Find the strain along [001] under uniaxial stress at which HfMoP2 (Imm2) has a density of 8.96 g/cm³, within 0.01 g/cm³. The runs use PBEsol in SIESTA. The available settings are limited to -2.4, -1.6, -0.8 and 0 %.

A first run at 0 % yields 8.87 g/cm³.

Because stretching a crystal usually lowers its density, a result that is too low calls for -1.6 % next. It gives 8.93 g/cm³.

By a straight line through the last two runs, the target lies at about -2.40 %. Running -2.4 %, the closest available, yields 8.96 g/cm³.

This lies within the tolerance, so the search ends after three runs.